We searched for the biaxial strain in the (111) plane that brought the band gap of BP (zinc blende) to 0.646 eV, to within 0.060 eV, using PBEsol calculations in Quantum ESPRESSO 7.5. Only a fixed set of settings was available for the simulations: -4.5, -3, -1.5 and 0 %.

The search began at 0 %, which gave 1.117 eV. Since the first run, at one end of the settings, had landed too high, the remaining candidates all lay on one side of it. The calculation at -1.5 % followed and returned 0.995 eV. A linear estimate from the last two runs put the target near -5.8 %, so the run was made at -4.5 %, the closest setting available. It gave 0.524 eV. Since -4.5 % and -1.5 % bracketed the target, -3 % was tried next and gave 0.803 eV. The target of 0.646 eV lay between the results for -4.5 % and -3 %, two neighbouring settings, but neither came within the tolerance. The closer of the two was -4.5 %, at 0.524 eV. A straight line between the two results reached the target at about -3.8 %.